The question here is which of 11 crystals that contain silicon has a density of 4.992 g/cm³, to within 0.100 g/cm³. I calculated the density of the candidates one after another with rigid-ion Morse, using LAMMPS.

I list below the mean atomic mass of each candidate, which is known in advance.

| candidate | mean atomic mass (u) |
|---|---|
| Ca2SiGeSn2O10 (C2) | 36.14 |
| ZrSi2SnO8 (I-4m2) | 32.84 |
| ZrSi2GeO8 (I-4) | 29.00 |
| Ca2ZnCoSi4O12 (C2) | 25.44 |
| SiGeSn2O8 (P-1) | 38.84 |
| Al2Si2O7 (C2/c) | 20.19 |
| MgSiO3 (R3c) | 20.08 |
| SiSn3O8 (R-3) | 42.68 |
| ZrSi2GeO8 (Cmm2) | 29.00 |
| SiGeO4 (R-3m) | 27.45 |
| Ti3SiO8 (Cmmm) | 24.97 |

Among crystals that contain silicon, a higher mean atomic mass has in earlier calculations mostly gone together with a higher density, and I relied on this to choose the next candidate.

The first candidate was SiGeSn2O8, for which I obtained a density of 6.238 g/cm³. Since the result is above the target, the next candidate was ZrSi2SnO8, with a lower mean atomic mass of 32.84 u. This gave 5.027 g/cm³. The crystal thus meets the criterion, and the search was complete after two runs.